### Search among crystals of space group P3m1 that contain sulfur for a given minimum direct gap

Which of 12 crystals of space group P3m1 that contain sulfur has a minimum direct gap within 0.05 eV of 1.48 eV? Candidates are calculated one by one with WC in FLEUR. Before the present calculations, each structure was relaxed with PBE.

Known values of mean atomic mass for all candidates are listed here.

| candidate | mean atomic mass (u) |
|---|---|
| ZnCd3SeS3 | 72.22 |
| Mg3Cd3Se5S | 69.76 |
| GePb2SeS2 | 105.02 |
| Cd3Sn3Se5S | 93.36 |
| Zn3CdS4 | 54.60 |
| Cd2SeS | 83.96 |
| Zn2Hg3PbS6 | 94.34 |
| MgCdSeS | 61.94 |
| Mg2SeS | 39.91 |
| Zn5CdSe2S4 | 60.46 |
| MgZn2Hg3S6 | 79.10 |
| MgCd3SeS3 | 67.09 |

The candidates are crystals of space group P3m1 that contain sulfur. For such crystals of space group P3m1 that contain sulfur, earlier results link a higher mean atomic mass with a smaller minimum direct gap in most cases. The choice relies on this link.

For the first candidate, Zn5CdSe2S4, the minimum direct gap comes out as 1.13 eV.

Below target. Next is Zn3CdS4, chosen for its lower mean atomic mass (54.60 u), with the result 1.37 eV.

Since the value is below the target, a crystal with a lower mean atomic mass is chosen next. This is Mg2SeS (39.91 u), which gives 2.61 eV.

The search ends without a match. Judging from the results so far and the rule guiding the search, the wanted crystal should have a mean atomic mass between 39.91 u and 54.60 u, but none of the remaining candidates falls in that range. The closest result was that of Zn3CdS4, at 1.37 eV.